From a set of 13 crystals of three elements, a crystal with a minimum direct gap of 2.36 eV, within 0.10 eV, is to be found by successive PBEsol calculations with SIESTA. Structural relaxation was performed separately, using LDA, before the properties were computed. The table below lists the previously known mean atomic mass of each candidate.

```
candidate          mean atomic mass (u)
Si2GeN4 (P2_1/m)                     26
Si2SnO6 (C222)                       30
Au4S3O3 (C2)                         93
ScInO3 (R-3)                         42
Zn5TeSe4 (R3m)                       77
In3AsP2 (P3m1)                       80
InAlN2 (P3m1)                        42
CaZn3O4 (C2/m)                       38
ZrSiO4 (I4_1/amd)                    31
Zr3HfO8 (Pmm2)                       48
Zr3Si3N8 (R3)                        34
Pb2SeS (C2/m)                       131
ScIn3O6 (R3)                         49
```

Candidates are selected on the basis that, for crystals of three elements, earlier results mostly link a higher mean atomic mass with a smaller minimum direct gap.

Calculation of the first candidate, Zn5TeSe4, gives 0.73 eV. Since this result is too low, a crystal with a lower mean atomic mass is selected next: Zr3HfO8, with 48 u, which gives 4.15 eV. The value exceeds the target, so a candidate with a higher mean atomic mass is chosen. For ScIn3O6 (49 u), 2.37 eV is obtained. The target of 2.36 eV is thus met by this crystal, and no further candidates were examined.